Share of Ga replaced by Al and the lattice parameter c of NbGa3 (I4/mmm)

The runs below seek the share of Ga replaced by Al at which NbGa3 (I4/mmm) has a lattice parameter c of 8.80 Å, within 0.01 Å. All of them were carried out with PBE in VASP. Runs can be carried out at 0, 16.7, 66.7, 83.3 and 100 % and at no other settings.

At 66.7 %, the starting point, the calculation yields 8.66 Å. Being too low, this first value calls for a second run to find the direction. At 0 % the result is 8.80 Å. That result lies close enough to the target of 8.80 Å, and no further runs were needed.